Which of 14 point defects in crystals that contain antimony has a substitution energy of 0.42 eV, within 0.07 eV? The substitution energy is calculated for one candidate at a time with r2SCAN+D3(BJ) in VASP 6.6.1. Earlier calculations provide the distance to the site's neighbours for every candidate, as shown below.

```
candidate    crystal structure                      defect  mean distance to neighbours (Å)
Sb2Se3                    Pnma   P-doped, cell of 40 atoms                           2.5944
Sb4Te5Se                   R3m   P-doped, cell of 40 atoms                           2.6692
InSbTe2Se                  R3m  As-doped, cell of 35 atoms                           3.0131
Bi2Sb4Te9                   Cm  Br-doped, cell of 30 atoms                           3.2600
Sb2AsS2                   C2/m  Bi-doped, cell of 30 atoms                           2.8586
Sb2Te3                    R-3m  Be-doped, cell of 35 atoms                           3.1703
Sb2Te2Se                  R-3m  Ge-doped, cell of 35 atoms                           2.9712
SbSI                      Pnma  Se-doped, cell of 24 atoms                           2.7645
SbBr3                      R-3  Sn-doped, cell of 32 atoms                           2.8107
BiSb3Te3Se3                R3m   S-doped, cell of 30 atoms                           2.6733
BiSbTeSe2                   Cm   P-doped, cell of 30 atoms                           2.6894
BiSbTe2S                   R3m  Pb-doped, cell of 35 atoms                           3.0675
Sb2S3                     C2/m  As-doped, cell of 30 atoms                           2.6796
SbI3                       R-3  Zn-doped, cell of 32 atoms                           2.8551
```

The choice is guided by earlier results for point defects in crystals that contain antimony, in which the substitution energy is mostly lower where the distance to the site's neighbours is larger.

As-doped Sb2S3 is taken first and gives 1.44 eV. The value is too high. Ge-doped Sb2Te2Se is calculated next, because its distance to the site's neighbours of 2.9712 Å is larger. The result is 0.43 eV. This meets the target of 0.42 eV within the tolerance, so the crystal is the one looked for.